# Finding the pressure that gives TaNbO5 (I4mm) a chosen minimum direct gap

At which pressure does the minimum direct gap of TaNbO5 (I4mm) reach 1.415 eV, within 0.008 eV? Calculations with PBE in VASP 6.6.1 answer this. Runs are possible at 0, 2, 4, 6 and 8 GPa, and not at any setting in between.

The first run, at 0 GPa, gives 1.321 eV.
The search began at the edge of the available settings, where the result came out too low. This leaves one direction open, and the run with 4 GPa gives 1.398 eV.
That step was in the right direction but too small, and the next run is at 6 GPa. It yields 1.439 eV.
Between 4 GPa and 6 GPa, two neighbouring settings, the result passes the target of 1.415 eV, yet neither run lands within the tolerance. The best available setting is 4 GPa, which gives 1.398 eV. Joining the two results with a straight line suggests about 4.8 GPa.